Among 14 crystals that contain lanthanum, we are looking for one whose shear modulus is 41.33 GPa, to within 2.00 GPa. Each candidate is calculated in turn with SevenNet-l3i5+D3(BJ) in SevenNet.

The table below gives the mean nearest-neighbour distance for each candidate, taken from earlier calculations.

| candidate | mean nearest-neighbour distance (Å) |
|---|---|
| LaLu2YO6 (Pm) | 2.232 |
| LaTaPb2O6 (C2/m) | 2.141 |
| LaTaSn2O6 (C2/m) | 2.095 |
| LaScAl2O6 (P-3m1) | 1.931 |
| LaAgTeO (P3m1) | 2.439 |
| La5ScO9 (R3) | 2.269 |
| La3YI4O4 (I4mm) | 2.680 |
| LaMg2TaO6 (C2/m) | 2.012 |
| LaLuAl2O6 (P4/mmm) | 2.000 |
| La5AlO9 (R3) | 2.168 |
| NaLaSn2O6 (P4/mmm) | 2.183 |
| La3YO6 (Pm) | 2.348 |
| LaTaPb2O6 (R-3) | 2.163 |
| LaScF6 (P-3m1) | 2.221 |

Among crystals that contain lanthanum, a larger mean nearest-neighbour distance usually goes with a lower shear modulus, according to earlier results. This helps us decide which candidate to try next.

We begin with LaScF6, which gives 32.66 GPa. That is too low, so next we take a crystal with a smaller mean nearest-neighbour distance: LaTaPb2O6 (R-3), whose mean nearest-neighbour distance is 2.163 Å. It gives 34.79 GPa. From a straight line through the previous two results, the target should sit at a mean nearest-neighbour distance near 1.985 Å. The best match left is LaLuAl2O6, whose mean nearest-neighbour distance is 2.000 Å, and it gives 115.80 GPa. Joining the last two results with a straight line points to a mean nearest-neighbour distance of about 2.150 Å. Among the remaining crystals, LaTaPb2O6 (C2/m) is closest with 2.141 Å. It yields 36.04 GPa. We are too low, which points to a crystal with a smaller mean nearest-neighbour distance. With 2.095 Å, LaTaSn2O6 fits, and it gives 42.44 GPa. This is the crystal we were looking for.